**Ba2ZrTiO6 (Pmm2): determination of the pressure that yields a specified lattice parameter c**

The aim is to find the pressure at which the lattice parameter c of Ba2ZrTiO6 (Pmm2) reaches 4.0452 Å, within 0.0060 Å. This is determined by calculations with r2SCAN+D3(BJ)-ATM in the unnamed code. Calculations are available only at 0, 3, 6, 9 and 12 GPa.

The first run, at 0 GPa, gave 4.1673 Å. Because pressure usually shortens the lattice parameters, a result that is too high indicates on which side the next setting lies. 6 GPa was therefore run, giving 4.1017 Å. A straight line through the last two runs reaches the target at about 11.2 GPa. The nearest available setting, 12 GPa, gave 4.0491 Å. With this result inside the tolerance, the search was concluded after three runs.

All runs described above are listed in the following table in the order in which they were carried out.

```json
[
  {"pressure (GPa)": 0, "c (Å)": 4.1673},
  {"pressure (GPa)": 6, "c (Å)": 4.1017},
  {"pressure (GPa)": 12, "c (Å)": 4.0491}
]
```